**Tuning the band gap of ZrHfNi2Sn2 (R3m) by means of the biaxial strain in the (11-20) plane**

At what biaxial strain in the (11-20) plane does the band gap of ZrHfNi2Sn2 (R3m) reach 0.361 eV, to within 0.030 eV? This is answered with a series of PBE calculations in VASP. The workflow supports runs at the following settings only: 0, +1.5, +3 and +4.5 %.

We start at 0 %, which gives 0.420 eV. The first run used a setting at the end of the available range, and its result was too high. Only settings on one side therefore remain, and the next to try is +1.5 %, which gives 0.286 eV. No setting meets the tolerance. The target of 0.361 eV lies between the results for the neighbouring settings 0 % and +1.5 %, but neither is close enough. The nearer is 0 %, at 0.420 eV. A straight line between the two results reaches the target at about +0.7 %.